# Search among crystals of space group Cmmm for a target formation energy

Among 10 crystals of space group Cmmm, the search looks for a formation energy of -1.7609 eV/atom, allowing 0.0600 eV/atom. Each candidate is calculated separately with LDA in CP2K 2026.2. From earlier calculations, the volume per atom is known for each candidate. The values are:

| candidate | volume per atom (Å³) |
|---|---|
| VCdO3 | 15.660 |
| Y2MgNiCu | 19.421 |
| CaMgAl8Co2 | 16.895 |
| ZrMo3N4 | 10.141 |
| Al4Sb3P | 19.829 |
| CuSbF4 | 14.204 |
| Rb2Sn2BrCl5 | 32.698 |
| Y2MgNiAg | 20.671 |
| ZrTi2N | 14.308 |
| TiSiO4 | 8.881 |

The choice of the next candidate follows a trend from earlier results for crystals of space group Cmmm: where the volume per atom is larger, the formation energy is mostly higher as well.

1. The first candidate is TiSiO4. Its formation energy comes out as -3.1719 eV/atom.
2. Since the value is below the target, the search moves to a larger volume per atom. Y2MgNiCu, at 19.421 Å³, yields -0.3255 eV/atom.
3. Fitting a straight line to the last two points places the target near a volume per atom of 14.106 Å³. CuSbF4, with 14.204 Å³, is nearest among those left and yields -1.7622 eV/atom.

The crystal meets the criterion, so no further candidate is needed. Total: three runs.